We are looking for a crystal among 10 crystals that contain cadmium whose transverse speed of sound is 1.7 km/s to within 0.1 km/s. The transverse speed of sound is calculated for one candidate after another, using SevenNet-0 in SevenNet. The table below lists the mean nearest-neighbour distance for each candidate, taken from earlier calculations.

```
candidate	mean nearest-neighbour distance (Å)
Cs2CdPbBr3Cl3 (Pmmm)	2.9913
CdSe (wurtzite)	2.6892
Mg3Zn2CdSe3S3 (P31m)	2.4529
Cd3PbTe4 (R3m)	2.9006
CdGeP2 (I-42d)	2.4205
Hf5Cd (P-62m)	3.1278
Zn2Cd2SeS3 (P3m1)	2.4404
Be4CdS5 (I-4m2)	2.1651
Be4CdCu (F-43m)	2.3464
In2CdAg5 (I4/mmm)	3.0030
```

For crystals that contain cadmium, earlier results show that the mean nearest-neighbour distance and the transverse speed of sound mostly move in opposite directions, so that a larger mean nearest-neighbour distance goes with a lower transverse speed of sound. We used this trend to pick the next candidate.

1. We begin the search with Cd3PbTe4 and obtain a transverse speed of sound of 1.2 km/s.
2. Since we are below the target, we look for a smaller mean nearest-neighbour distance. For Mg3Zn2CdSe3S3 it is 2.4529 Å, and the result is 2.3 km/s.
3. From a linear estimate based on the last two results, a mean nearest-neighbour distance of about 2.6971 Å should reach the target. The best match left is CdSe, at 2.6892 Å, which gives 1.5 km/s.

At this point the search comes to an end. The rule and the results so far call for a mean nearest-neighbour distance between 2.4529 Å and 2.6892 Å, but every candidate still untried lies outside that range. The closest value obtained was 1.5 km/s, for CdSe.